Our task is to find the share of Zn replaced by Mg that brings the density of Zn4TeS3 (Amm2) to 3.45 g/cm³, within 0.10 g/cm³. Each trial is a calculation with PBE, run in VASP. Runs can only be made at 0, 25, 50, 75 and 100 %.

We start at 100 %. The result is 2.60 g/cm³.

The opening run, at one extreme of the settings, fell short of the target. Because of this, only settings on one side are left. We try 75 % next and obtain 3.04 g/cm³.

The last two runs define a straight line. It meets the target at about 52 %, so we take the nearest setting, 50 %. The result is 3.49 g/cm³.

The result lies within the tolerance, so no further runs are needed.

Here are all the runs from this text, set out in order. The first row is the first run made.

| share replaced (%) | density (g/cm³) |
|---|---|
| 100 | 2.60 |
| 75 | 3.04 |
| 50 | 3.49 |